Problem: determine the biaxial strain in the (0001) plane that gives TiCoSi (P-62m) a density of 6.036 g/cm³ ± 0.020 g/cm³. Method: PBEsol, as run in Quantum ESPRESSO. The setting can take only the values -4.5, -3, -1.5 and 0 %, and each run uses one of these.

At 0 %, the starting point, the result is 5.946 g/cm³. The value so far is too low. Since stretching a crystal usually lowers its density, the next setting is -3 %, which gives 6.147 g/cm³. From a linear estimate based on the last two runs, the target should be reached at roughly -1.3 %. The nearest available setting is -1.5 %, so the next run is made there. It gives 6.045 g/cm³. This meets the target of 6.036 g/cm³ within the tolerance. The search is complete.